Reaching a wanted density in Ge2SnSe3 (P-3m1) by adjusting the biaxial strain in the (0001) plane

We now ask at which biaxial strain in the (0001) plane the density of Ge2SnSe3 (P-3m1) reaches 5.696 g/cm³, to within 0.005 g/cm³, and we answer this with calculations using PBE in VASP. The only settings at which we can run the calculation are -0.5, 0, +0.5 and +1 %.

The search opens with a run at +1 %, which gives 5.630 g/cm³. So far the result is too low. Physics tells us that stretching a crystal usually lowers its density, and following that hint we move to 0 %, where the value comes out at 5.694 g/cm³. That falls within the tolerance, so no further runs are needed, and the search is complete after two runs.